The runs below seek the biaxial strain in its plane at which NbWMo2Se3S5 (single layer) has a mean nearest-neighbour distance of 2.461 Å, within 0.001 Å. All of them were carried out with GFN1-xTB in tblite 0.8.0. The settings available for runs are -2, -1, 0, +1 and +2 %, and each run uses exactly one of them.

A first calculation at 0 % returns 2.455 Å. The result up to here was too low. Given that stretching a crystal usually moves its atoms apart, the appropriate next setting was +2 %, and it gave 2.469 Å. According to a linear estimate based on the last two runs, the target is reached at about +0.9 %. The nearest available setting is +1 %, where the result is 2.462 Å. The result falls within the tolerance around the target 2.461 Å, which ended the search after three runs.

The following table records each of the runs described above, kept in the order in which they were made.

| strain (%) | mean nearest-neighbour distance (Å) |
|---|---|
| 0 | 2.455 |
| 2 | 2.469 |
| 1 | 2.462 |